Goal: find the strain along [001] under uniaxial stress at which the volume per atom of ScNbNi2 (Pm) reaches 15.34 Å³, within 0.01 Å³. Calculations with PBE in VASP are used to answer this. Runs can be done at -3, -1.5, 0, +1.5 and +3 % only.

Run 1, at 0 %, comes out at 15.37 Å³. Current result is too high, and stretching a crystal usually gives it more volume. That points to -3 %, which comes out at 15.31 Å³.

From the last two runs, a linear estimate gives roughly -1.5 %. The closest setting that can be run is -1.5 %, and it yields 15.34 Å³. That is within tolerance, so the search stops here.

Below is the full list of runs, kept in the order in which they were done.

| strain (%) | volume per atom (Å³) |
|---|---|
| 0 | 15.37 |
| -3 | 15.31 |
| -1.5 | 15.34 |